Calculations with r2SCAN in VASP are used to find the pressure at which the mean nearest-neighbour distance of K2TaNbO6 (Fm-3m) matches 2.143 Å, with a tolerance of 0.001 Å. Runs were possible at 0, 2.5, 5 and 7.5 GPa only, and the discussion below is confined to these settings.

As a starting point, the calculation at 0 GPa gives 2.167 Å.

At 2.5 GPa, the calculation gives 2.158 Å. This setting was selected because the preceding value was too high and because pressure usually brings the atoms closer together.

A straight line through the last two results reaches the target at about 6.7 GPa. The nearest available setting is 7.5 GPa, which gives 2.142 Å.

As this value is within the tolerance of the target, the search is concluded, having required three runs in total.